The target is a minimum direct gap of 3.360 eV for CdO (rock salt), with an accepted deviation of 0.010 eV. The required biaxial strain in the (001) plane is found from a series of HISS calculations in the unnamed code. The available settings are limited to -1.6, -0.8, 0 and +0.8 %, and no runs are possible at other values.

The first run is made at 0 % and gives 3.402 eV. Because a single run gives no indication of how the setting should be changed to lower the value, a second run is performed at +0.8 %. The result is 3.330 eV. The search is closed without a setting that meets the tolerance. For 0 % and +0.8 %, neighbouring settings, the results enclose the target of 3.360 eV, but both miss it by more than allowed. +0.8 % gives the closer result, 3.330 eV. From a linear fit through the two results, about +0.47 % is estimated for the target.